For InNi2SbO6 (R3), the biaxial strain in the (0001) plane is sought at which the volume per atom equals 10.735 Å³ to within 0.020 Å³. Each run uses PBEsol in the unnamed plane-wave code. Calculations are available only at -2, -1, 0, +1 and +2 %.

The first run, at 0 %, gives 10.920 Å³. So far the value is too high. The next setting, -1 %, is chosen on the side indicated by the fact that stretching a crystal usually gives it more volume, and it gives 10.827 Å³. From a linear estimate through the last two points, the target lies at about -2.0 %. The run at the nearest available setting, -2 %, gives 10.733 Å³. The result lies within the tolerance, so the search stops here.

All runs from this section are summarized below in chronological order.

```
strain (%)	volume per atom (Å³)
0	10.920
-1	10.827
-2	10.733
```